This search finds the thickness of a film with (311) faces for which the surface energy of W (bcc) equals 3.740 J/m² within 0.010 J/m². Calculations: PBE, GPAW 26.7.0. The search is limited to 3.8, 4.8, 5.8 and 6.7 Å. Runs at other settings are not possible.

At 4.8 Å, the first run gives 3.601 J/m².
The result is below the target. A single run cannot tell the direction, so the next one is at 5.8 Å. It gives 3.740 J/m².
The result meets the tolerance. We stop here.